Controlling the minimum direct gap of TlClO4 (F-43m) with the biaxial strain in the (001) plane: a worked exercise

Exercise: find the biaxial strain in the (001) plane for which the minimum direct gap of TlClO4 (F-43m) equals 4.51 eV to within 0.01 eV. We use PBE, as implemented in Quantum ESPRESSO 7.5. Only the settings -1.5, 0, +1.5 and +3 % are available for the calculations.

The first run is at 0 %. It gives 4.56 eV. The result is above the target. To learn which way the value moves, we run at +1.5 %. This gives 4.53 eV. From the last two points, a straight line predicts the target at roughly +2.5 %. We choose +3 %, which is closest. The result is 4.51 eV. This is within the tolerance. The search ends here.